# Crystals of four elements screened by formation energy

This search goes through 12 crystals of four elements to find a formation energy of -0.63 eV/atom, within 0.02 eV/atom. One candidate is calculated at a time, using PBE+D3(BJ) in VASP.

The table below gives the volume per atom of every candidate, taken from earlier calculations.

| candidate | structure | volume per atom (Å³) |
|---|---|---|
| NbSn3SeS7 | P3m1 | 21.243 |
| CuSbPCl | P3m1 | 20.410 |
| Pt4TeSe4S3 | Cm | 20.378 |
| WMoTe2S2 | Cm | 20.476 |
| AlIn4SbAs4 | I-4 | 28.341 |
| Ga2In2Se3S | R3m | 25.948 |
| NbAlP2I2 | P2/m | 23.615 |
| TiW3Se5S3 | P3m1 | 19.133 |
| GeSbAsSe4 | R3m | 22.664 |
| Re2W2SeS7 | Pm | 17.530 |
| Bi2Sb2Te5S | C2/m | 31.295 |
| Sb6Te6Se2S | Cm | 29.274 |

Among crystals of four elements, a larger volume per atom mostly goes with a higher formation energy, according to earlier results. The search uses this as a guide.

For a start, NbAlP2I2 is taken. Its formation energy is -0.26 eV/atom.

The value lies above the target, so the next candidate needs a smaller volume per atom. Re2W2SeS7, with 17.530 Å³, gives -0.63 eV/atom.

Re2W2SeS7 gives -0.63 eV/atom, which meets the target. The search needed two runs.